## The electron affinity of films that contain vanadium: a screening study

Which of 13 films that contain vanadium has an electron affinity of 4.52 eV, within 0.04 eV? We calculate the electron affinity with r2SCAN in VASP, one candidate at a time. The following table collects the mean nearest-neighbour distance of the candidates, as obtained in earlier calculations.

```
candidate	crystal structure	film	mean nearest-neighbour distance (Å)
LuVO4(001)	I4_1/a	11.0 Å	1.811
VO2(001)	P4_2/mnm	4.2 Å	1.794
TaVO5(010)	P2_1/m	3.7 Å	1.761
VCoSi(110)	half-Heusler	9.5 Å	2.267
LaVO4(110)	I4_1/amd	7.9 Å	1.836
YVO4(001)	I4_1/a	8.3 Å	1.816
BiVO4(110)	I4_1/amd	10.3 Å	1.806
V2CdO6(010)	C2/m	5.4 Å	1.744
NbVBi2O8(100)	I-4m2	7.4 Å	1.856
NbVO4(100)	P-42_1m	9.4 Å	1.902
VGe2Sb(11-20)	R3m	3.6 Å	2.407
V2O5(010)	Pmmn	5.8 Å	1.701
MgV2O6(010)	C2/m	5.2 Å	1.722
```

The choice is guided by earlier results for films that contain vanadium, in which a larger mean nearest-neighbour distance mostly goes with a smaller electron affinity.

First, V2O5(010) is calculated, with a result of 5.17 eV.

The result is too high. Going to a larger mean nearest-neighbour distance leads us to NbVBi2O8(100) (mean nearest-neighbour distance 1.856 Å), with a result of 4.07 eV.

A linear estimate from the last two results places the target near a mean nearest-neighbour distance of 1.793 Å. The nearest remaining candidate is VO2(001) (1.794 Å), which yields 5.04 eV.

We next take LaVO4(110), whose mean nearest-neighbour distance of 1.836 Å is closest to the linear estimate of 1.827 Å from the last two results. It gives 4.12 eV.

The result is too low. Going to a smaller mean nearest-neighbour distance leads us to BiVO4(110) (mean nearest-neighbour distance 1.806 Å), with a result of 5.12 eV.

This is too high, so we move to a crystal with a larger mean nearest-neighbour distance: YVO4(001), with 1.816 Å. It gives 4.51 eV.

That is within the tolerance, so the search ends with this crystal.